Target band gap in crystals of space group I-4m2

The task is to identify which of 12 crystals of space group I-4m2 has a band gap within 0.20 eV of 0.88 eV, calculating the band gap with PBEsol in Quantum ESPRESSO 7.5 for one candidate at a time.

The candidates and their formation energies, as obtained in earlier calculations, are as follows.

| candidate | formation energy (eV/atom) |
|---|---|
| AlCuAu2 | -0.282 |
| B8Sb4As3P | 0.198 |
| Ga3B2N5 | -0.616 |
| Al2Ga3N5 | -0.970 |
| Y2AsPO8 | -2.773 |
| Ti2SiSnO8 | -2.424 |
| MgCd4Te5 | -0.458 |
| Ga2GeS4 | -0.395 |
| Hf2TiSiO8 | -3.297 |
| HfNiRuSi2 | -0.772 |
| SrZnCuGe2 | -0.414 |
| Mg3Hg2Se5 | -0.795 |

For crystals of space group I-4m2, earlier results indicate that the band gap is mostly smaller where the formation energy is higher. The choice of candidates follows this trend.

For Ga2GeS4, the first candidate, the band gap comes out at 0.00 eV. The result falls short of the target. Moving to a lower formation energy, we take Al2Ga3N5 (-0.970 eV/atom), which gives 2.56 eV. A linear estimate from the last two results points to a formation energy near -0.593 eV/atom. The closest remaining candidate is Ga3B2N5, at -0.616 eV/atom, with 2.95 eV. Contrary to the rule of thumb, Ga3B2N5 lies further from the target than the previous candidate. The formation energy evidently does not decide the outcome alone, and the search goes on. To bring the value down, SrZnCuGe2 is chosen for its higher formation energy of -0.414 eV/atom. It yields 0.00 eV. That is too low, so a crystal with a lower formation energy comes next: MgCd4Te5, with a formation energy of -0.458 eV/atom. It gives 0.92 eV. This value matches the target of 0.88 eV within the tolerance, so the search ends with this crystal.